For NbN (rock salt), the aim is a density of 8.486 g/cm³ within 0.010 g/cm³, reached by varying the pressure. The runs use PBE in VASP 6.6.1. Runs can be carried out at 0, 2.5, 5, 7.5 and 10 GPa, and at no other setting.

At 0 GPa, the initial run gives 8.232 g/cm³. The value obtained so far is too low. Since pressure raises the density, the next run uses 5 GPa, which gives 8.362 g/cm³.

By a linear estimate through the last two points, the target lies at about 9.8 GPa. The next run therefore uses 10 GPa and gives 8.486 g/cm³. The result therefore matches the target of 8.486 g/cm³ within the tolerance, and no further runs are needed.